# Looking through crystals of four elements for a target bulk modulus

Among 13 crystals of four elements, one with a bulk modulus of 115.30 GPa, within 8.00 GPa, is wanted. The calculations are done with PET-OMat-S in UPET, candidate by candidate.

From earlier calculations, the candidates have the following values of volume per atom.

\begin{tabular}{lr}
\hline
candidate & volume per atom (Å³) \\
\hline
MnFeCoNi (Pmmn) & 11.475 \\
Hf2TiCN2 (P-3m1) & 11.315 \\
MnCoPdPt (Pmm2) & 14.079 \\
VWCN (P2/m) & 9.597 \\
Ag2SnPbS4 (C2/m) & 21.514 \\
Mn4Hg2SeS5 (P3m1) & 24.464 \\
Ta3Nb3C5N (C2) & 12.210 \\
GaInBAs3 (Imm2) & 21.878 \\
HfTi2WSi4 (Pm) & 15.240 \\
Ga4InSb3P2 (R3m) & 27.396 \\
Ga2InAs2P (Imm2) & 24.605 \\
Fe6GeSnC2 (P4/mmm) & 10.767 \\
HfTi3ZnAu (Cm) & 17.720 \\
\hline
\end{tabular}

Earlier results for crystals of four elements show that those with a larger volume per atom mostly have a lower bulk modulus. We use this to guide the choice of the next candidate. First, we calculate Hf2TiCN2. The result is 245.46 GPa. The value lies above the target. We therefore choose a crystal with a larger volume per atom, namely Ag2SnPbS4 (21.514 Å³), which gives 59.29 GPa. Drawing a straight line through the previous two points, the target should be near a volume per atom of 18.446 Å³. The nearest remaining candidate is HfTi3ZnAu, at 17.720 Å³, which gives 115.79 GPa. With a result this close to 115.30 GPa, this crystal is the answer, found after three runs.